Selecting among crystals of space group Imm2 that contain oxygen by density

The question here is which of 12 crystals of space group Imm2 that contain oxygen has a density of 2.69 g/cm³, within 0.20 g/cm³, with the density calculated for one candidate at a time at the PBEsol level in GPAW. For all candidates the mean atomic mass is available in advance, as the following table shows.

| candidate | mean atomic mass (u) |
|---|---|
| ZnSiO3 | 28.3 |
| Ti3GeO4 | 35.0 |
| Ti3SiO4 | 29.5 |
| SrCaTa2O6 | 58.6 |
| HfSiO4 | 45.1 |
| Hf2SiSnO8 | 52.6 |
| Mg2SnH2O5 | 24.9 |
| BaSrPb2O6 | 73.5 |
| BaTi2PbO6 | 53.6 |
| Na3P2NO6 | 20.1 |
| Mg2GeH2O5 | 20.3 |
| Ti3SnO4 | 40.8 |

Earlier results for crystals of space group Imm2 that contain oxygen point to a common trend: where the mean atomic mass is higher, the density is mostly higher as well. This relation guided the choice of candidates.

The first candidate is ZnSiO3, whose density comes out as 5.34 g/cm³. Because the last value is too high, Na3P2NO6 is chosen next for its lower mean atomic mass of 20.1 u, yielding 2.25 g/cm³. On a linear estimate from the two latest results, the target corresponds to a mean atomic mass of roughly 21.3 u, so Mg2GeH2O5 (20.3 u), the closest of those left, is calculated next and yields 2.71 g/cm³. This value matches the target of 2.69 g/cm³ within the tolerance, so this crystal is the one sought.